# Finding the biaxial strain in the (10-10) plane that gives AlGa2N3 (P3m1) its target band gap

We want the biaxial strain in the (10-10) plane at which the band gap of AlGa2N3 (P3m1) comes to 2.431 eV, give or take 0.020 eV. Calculations with WC in SIESTA 5.4.2 should tell us. Structural relaxation was done separately and earlier, with PBEsol. For this study, runs are limited to -1.6, -0.8, 0, +0.8 and +1.6 %, with nothing in between.

We start at +0.8 % and get 2.300 eV. Since the result is too low and a single run gives no direction, we add a run at 0 %, which gives 2.442 eV. The search ends here, since this is within the tolerance. Total: two runs. Exactly 2.431 eV would fall at about +0.062 %, going by interpolation between the runs.